**Matching a target minimum optical phonon frequency within crystals of two elements**

The question is which of 11 crystals of two elements reaches a minimum optical phonon frequency of 40.1 cm⁻¹ within 7.0 cm⁻¹. Each candidate gets its own PBEsol calculation in the unnamed plane-wave code. From earlier calculations I already have the bulk modulus for every candidate, listed below.

| candidate | bulk modulus (GPa) |
|---|---|
| YN (P6_3/mmc) | 139 |
| Ge7C (Pmn2_1) | 79 |
| Ge7C (P3m1) | 78 |
| MoSi2 (P6_222) | 222 |
| Al3Sn (C2/m) | 66 |
| TiW4 (R-3m) | 277 |
| ThBi2 (P4/nmm) | 72 |
| NbW4 (R-3m) | 294 |
| Ge11Pb3 (R3m) | 53 |
| RhRu3 (Cu3Au type) | 332 |
| V3Mo5 (Im-3m) | 255 |

For crystals of two elements, earlier results suggest that the minimum optical phonon frequency is mostly higher when the bulk modulus is higher. I pick the next candidate with this in mind.

My first calculation is for MoSi2. The result is 193.5 cm⁻¹.

That is too high, so I take a crystal with a lower bulk modulus: Ge11Pb3, with 53 GPa. It gives 21.6 cm⁻¹.

The last two results define a straight line that reaches the target at a bulk modulus of about 71 GPa. Of the candidates not yet calculated, ThBi2 (72 GPa) is closest, and its result is 40.3 cm⁻¹.

I stop at ThBi2, which gives 40.3 cm⁻¹, close enough to 40.1 cm⁻¹. I needed three runs.